For Mg2Ge (antifluorite), the isotropic strain is varied until the width of the top valence band comes within 0.02 eV of 2.46 eV. All runs use PBE in the unnamed plane-wave code. No setting other than -2.5, -1, 0, +1, +1.5 and +3 % is open for a run.

The first run, at 0 %, gives 2.65 eV. This is too high. One run does not show which way to go, so a second run is made at +1 %. It gives 2.59 eV. The next setting comes from a straight line through the last two runs, which gives about +3.17 %. The nearest available choice is +3 %. The run there gives 2.46 eV. The search ends here, after three runs. The result is within the tolerance.